The question here is which biaxial strain in the (0001) plane gives CuPt (R-3m) a Fermi velocity of 7.462 ×10⁵ m/s, within 0.050 ×10⁵ m/s. I calculated it with PBE in ABINIT 10.8.3. I have -1, 0, +1 and +2 % to choose from when setting up runs, and nothing in between.

At 0 % the result is 7.089 ×10⁵ m/s. That is too low, and one run does not show which way to go, so I tried +2 %. It gives 6.343 ×10⁵ m/s. Drawing a straight line through the last two results puts the target near -1.0 %. So next is -1 %, giving 7.437 ×10⁵ m/s. This meets the target of 7.462 ×10⁵ m/s within the tolerance, and I stopped after three runs.